The target is a bulk modulus of 166 GPa, with a tolerance of 6 GPa. There are 14 crystals that contain germanium to choose from. We calculate them one at a time, with PET-OMat-S in UPET. Earlier calculations give the volume per atom of each candidate. The table below lists these values.

| candidate | structure | volume per atom (Å³) |
|---|---|---|
| IrRu7Si6Ge2 | Pm | 14.0 |
| Si4Ge5Sn | I-4 | 23.3 |
| Ta2W2Si7Ge | Imm2 | 14.4 |
| Si10GeSn | Cm | 21.7 |
| Pd3Pt3SiGe2 | P-6 | 15.5 |
| Ni3PtGe4 | Pm | 14.5 |
| Si3Ge10Sn3 | Imm2 | 25.4 |
| Si4GePbN8 | Pm | 12.1 |
| Ni3Pt5Si3Ge | Pm | 14.2 |
| Mo10Si3Ge3 | Fmm2 | 14.9 |
| HfMn6Ge2Sn4 | P6/mmm | 16.1 |
| PdPtGe | Pm | 15.7 |
| MnAl2ReGe2 | P-4m2 | 16.0 |
| CoPt3SiGe3 | Pm | 15.5 |

Here is a useful pattern from earlier results. Among crystals that contain germanium, the bulk modulus is mostly lower when the volume per atom is larger. This guides the search. Let us begin with Ta2W2Si7Ge. Its bulk modulus is 187 GPa. This result is too high. So we pick a crystal with a larger volume per atom. We choose MnAl2ReGe2, whose volume per atom is 16.0 Å³. It gives 120 GPa. A linear estimate from the last two results places the target near a volume per atom of 14.9 Å³. The closest remaining candidate is Mo10Si3Ge3, at 14.9 Å³, giving 216 GPa. The target is lower than this. We move to a crystal with a larger volume per atom. That is PdPtGe, at 15.7 Å³. The result is 165 GPa. Here we have found the crystal we were looking for. No more candidates need checking.